At which biaxial strain in the (010) plane does the band gap of BN (Fmm2) reach 3.28 eV, within 0.01 eV? Calculations with LDA in Elk answer this. All structures used here had first been relaxed with rev-vdW-DF2. Calculations can be done at -3.6, -2.4, -1.2 and 0 % and at no other setting.

At -3.6 %, the first run gives 3.40 eV.

A value that is too high at the outermost setting leaves a single direction open. The search therefore continues with -1.2 % and obtains 3.28 eV. This meets the target. The setting -1.2 % gives 3.28 eV, reached in two runs.